Among 11 crystals that contain lithium, one with a band gap within 0.20 eV of 3.37 eV is sought. Calculations with r2SCANh in VASP are run for one candidate at a time. The geometries come from an earlier relaxation with PBEsol. The following table lists the known mean atomic mass of each candidate.

| candidate | structure | mean atomic mass (u) |
|---|---|---|
| LiHF2 | R-3m | 11.49 |
| LiZnAs | half-Heusler | 49.08 |
| LiBr | rock salt | 43.42 |
| Li2Te | antifluorite | 47.16 |
| Li3VO4 | Pmn2_1 | 16.97 |
| NaLiBr2 | P4/mmm | 47.43 |
| Li3As | Fm-3m | 23.94 |
| LiGaHg2Te4 | I-4 | 123.53 |
| LiCoO2 | R-3m | 24.47 |
| Li2ScBiS4 | C2/m | 49.51 |
| LiAlS2 | R3m | 24.51 |

Earlier results for crystals that contain lithium show that those with a higher mean atomic mass mostly have a smaller band gap. This guides the choice of candidates.

1. First in line is Li3VO4, with a band gap of 5.31 eV.
2. That is too high, so a crystal with a higher mean atomic mass comes next: LiBr, with 43.42 u. It gives 6.69 eV.
3. Contrary to the rule of thumb, LiBr took the value further from the target. Clearly mean atomic mass does not decide everything, and the search continues. With the result too high, Li2ScBiS4 follows, having a higher mean atomic mass of 49.51 u. It gives 2.39 eV.
4. With the result too low, Li2Te follows, having a lower mean atomic mass of 47.16 u. It gives 3.40 eV.

This crystal is the one that was looked for, found after four runs.